At what pressure does Nb5CN4 (R-3m) reach a mean nearest-neighbour distance of 2.185 Å, within 0.001 Å? I worked it out with r2SCAN calculations in VASP. For this I'm restricted to runs at 0, 1.5, 3 and 6 GPa.

I started at 0 GPa and got 2.195 Å. The current value is too high. I went to 3 GPa because pressure usually brings the atoms closer together, and that run returned 2.189 Å. Fitting a straight line to the last two points puts the target near 5.0 GPa, so I ran the closest available setting, 6 GPa, and got 2.183 Å. So the search ends without a match. The neighbours 3 GPa and 6 GPa straddle 2.185 Å, and neither is close enough. I would report 6 GPa, which gave 2.183 Å, and note that a linear estimate places the target near 5.0 GPa.

To sum up, here is each run in the sequence I carried them out:

| pressure (GPa) | mean nearest-neighbour distance (Å) |
|---|---|
| 0 | 2.195 |
| 3 | 2.189 |
| 6 | 2.183 |